The maximum atomic spin moment of Cr2AsP (Pmn2_1) depends on the strain along [010] under uniaxial stress. Using TPSS in VASP 6.6.1, we search for the setting that brings it to 1.04 μB, within 0.01 μB. Structural relaxation was carried out beforehand, with PBE. Runs are available at 0, +1, +2 and +3 % and at no other settings.

Starting at 0 %, the value comes out as 0.98 μB.

An extreme setting was tried first. Its result falls short of the target, which leaves settings on one side only. Next: +1 %, with 1.04 μB.

This result lies within the tolerance of the target, and the search ends here.